# Selection of a crystal with a target formation energy from crystals that contain iridium

A formation energy of −0.832 eV/atom, within 0.030 eV/atom, was sought among 14 crystals that contain iridium by calculating one candidate at a time with optB88-vdW in SIESTA.

Each candidate's mean atomic mass, known beforehand, is shown below.

| candidate | mean atomic mass (u) |
|---|---|
| TaIr2Mo (P4/mmm) | 165.3 |
| TaIrSi (Pnma) | 133.8 |
| NiIrSi2 (Pmn2_1) | 76.8 |
| IrO2 (I4_1/amd) | 74.7 |
| PtIrW2 (Pmm2) | 188.7 |
| TaNbIr2 (P4/mmm) | 164.6 |
| IrMoO5 (Pmma) | 52.6 |
| Al2RhIr (Heusler) | 87.3 |
| Al2PtIr (Heusler) | 110.3 |
| AlNiCuIr (R3m) | 85.4 |
| Al2CoIr (Heusler) | 76.3 |
| TiTaIr2 (P4/mmm) | 153.3 |
| Pt3IrSi3Ge (Pm) | 116.8 |
| AlNiPtIr (R3m) | 118.2 |

Among crystals that contain iridium, a higher mean atomic mass has been found in earlier results to go mostly with a higher formation energy, and the choice of candidates was guided accordingly.

A value of −0.531 eV/atom was obtained for the first candidate, Pt3IrSi3Ge. As the value exceeded the target, AlNiCuIr, whose mean atomic mass is lower at 85.4 u, was calculated next and gave −0.227 eV/atom. For AlNiCuIr, the value departed from the target, showing that the mean atomic mass is not all that matters. The search went on. A crystal with a lower mean atomic mass was needed after this high value, and IrMoO5, at 52.6 u, was calculated, giving −1.579 eV/atom. The two most recent results, joined by a straight line, point to a mean atomic mass of roughly 70.7 u. IrO2, with 74.7 u, is the nearest remaining candidate, and its calculation gave −0.822 eV/atom. This crystal was therefore identified as the one sought, after four runs.